Among 12 crystals of three elements, which one has a mean nearest-neighbour distance close to 2.640 Å? We accept anything within 0.030 Å. Each run is a PET-MAD-S 1.6 calculation in UPET. One thing is known in advance: the mean atomic mass. This table gives it for each candidate.

| candidate | mean atomic mass (u) |
|---|---|
| TiRu2Mo (P4/mmm) | 86.5 |
| SrSnS3 (R3m) | 60.5 |
| Al3Ag5Sb4 (Pmm2) | 92.3 |
| In4B3P7 (R3m) | 50.6 |
| Si12Ge3Sn (R3m) | 42.1 |
| ScGaSb2 (R-3m) | 89.5 |
| ZnGeTe2 (R-3m) | 98.3 |
| NaInF4 (R-3m) | 35.6 |
| In5As4P (I-4m2) | 90.5 |
| YGaN2 (P4/mmm) | 46.7 |
| HfSn3O8 (I-42m) | 55.2 |
| Ti3NbSi4 (Pm) | 43.6 |

Earlier results give us a hint for crystals of three elements. Those with a higher mean atomic mass mostly have a larger mean nearest-neighbour distance as well. We let this guide the choice.

Take Ti3NbSi4 first. It gives 2.474 Å.

We fell short. So we pick HfSn3O8, which has a higher mean atomic mass of 55.2 u. The result is 2.015 Å.

That is a step back. HfSn3O8 moved away from the target, against the trend. So the mean atomic mass alone does not decide it. We fell short. So we pick ZnGeTe2, which has a higher mean atomic mass of 98.3 u. The result is 2.903 Å.

A linear estimate from the last two points says the mean atomic mass should be about 85.5 u. The closest remaining candidate is TiRu2Mo, with 86.5 u. Its result is 2.644 Å.

This meets 2.640 Å within the tolerance. So the search has found its crystal.